For FeNiPdPt (Pmmm), the biaxial strain in the (010) plane is sought at which the volume per atom equals 12.758 Å³ to within 0.040 Å³. The calculations employ PBEsol and were run in VASP. Runs are possible at -4.5, -3, -1.5 and 0 % and at no other settings.

The initial run was made at 0 % and produced 13.045 Å³. Because stretching a crystal usually gives it more volume, a value that is too high indicates which side of the range to pursue. The run at -1.5 % was chosen on that basis and yields 12.871 Å³. A linear estimate from the last two results places the target at about -2.5 %. The run was made at -3 %, the closest setting available, and yielded 12.691 Å³. The available settings do not permit a result within the tolerance. The results for -3 % and -1.5 %, which are adjacent, bracket the target of 12.758 Å³ without either falling inside the tolerance. The setting -3 % comes nearest, with 12.691 Å³, and linear interpolation gives an estimate of about -2.4 % for the target.